Tuning the band gap of MgS (rock salt) by varying the biaxial strain in the (111) plane

The task is to find the biaxial strain in the (111) plane at which MgS (rock salt) has a band gap of 4.06 eV, within 0.02 eV. The calculations are carried out with G0W0@PBE in ABINIT 10.8.3. Each crystal structure was first relaxed with PBEsol, and the calculations were then performed on the relaxed structures. Calculations are possible at 0, +0.75, +1.5 and +2.25 %, but not at any setting in between.

A first run at 0 % yields 4.28 eV.

At the extreme setting the value is too high. With no setting further out to try, the search has to continue on the opposite side, and +0.75 % is the next candidate. Its result is 4.18 eV.

From a straight line through the two most recent points, the target lies near +1.65 %. At +1.5 %, the nearest available setting, the result is 4.07 eV.

That is within the tolerance, so the search finishes after three runs.